At what biaxial strain in the (0001) plane does MnFeGe (P6_3/mmc) have an in-plane stress of 2.724 GPa, to within 0.500 GPa? I find out with calculations in Quantum ESPRESSO 7.5, using PBEsol. I can only run calculations at the following settings: -1, -0.5, +0.5 and +1 %.

Beginning with -1 %, I get -5.468 GPa. Because more stretching needs more tensile stress, a value that is too low tells me which side to search. I choose -0.5 % and obtain -2.683 GPa.

On a straight line through the last two runs the target lies at about +0.47 %, so I go to +0.5 %, the nearest setting on offer. It gives 2.533 GPa. So +0.5 % is the answer, with 2.533 GPa, reached in three runs.